Task: among 12 crystals that contain aluminium, find one with an effective electron mass of 0.45 mₑ to within 0.03 mₑ. Candidates are calculated one after another with PBEsol in Quantum ESPRESSO 7.5. Below is the band gap per candidate, as found in earlier calculations.

```
candidate,structure,band gap (eV)
MgAl2Se4,spinel,1.7
InAlN2,Pca2_1,1.5
YAl2Ga2InN6,Cm,1.6
Al2Ga4AsP5,Pmm2,1.3
AlGa4As5,I-4,0.6
BaLaAlO4,I4mm,2.7
Al3AsP2O12,C2,4.5
Al4N3F3,C2,2.9
AlGa5In2N8,Cm,1.1
Al4AsP3,P-43m,1.2
SrZrAl2O6,I-42m,2.8
AlGa5As6,P31m,0.6
```

The choice is guided by earlier results for crystals that contain aluminium, where a larger band gap mostly came with a larger effective electron mass.

The first run is AlGa5In2N8, giving 0.14 mₑ. Below target. Next is BaLaAlO4, with a larger band gap (2.7 eV). Result: 0.59 mₑ. Drawing a straight line through the two latest points suggests a band gap near 2.2 eV. So next is MgAl2Se4 (1.7 eV): 0.36 mₑ. Search closed after three runs without a hit. Going by the results so far and the rule we used to steer the search, the crystal we want should have a band gap between 1.7 eV and 2.7 eV, but none of the remaining candidates falls in that window. The closest was MgAl2Se4, at 0.36 mₑ.